I wanted the thickness of a film with (111) faces at which Cu3Pt (Cu3Au type) has a mean nearest-neighbour distance of 2.557 Å, to within 0.002 Å. To find it, I ran PBEsol in VASP. The only settings available for runs are 4.2, 6.4, 8.5 and 10.6 Å.

At 4.2 Å the result is 2.531 Å. The next run uses 8.5 Å and gives 2.562 Å. I chose it because the first run, made at the extreme setting, gave a result that was too low, so only settings on one side were left. The runs at 4.2 Å and 8.5 Å bracket the target. At 6.4 Å, which lies between them, the result is 2.558 Å. That is within the tolerance, so the search ends here.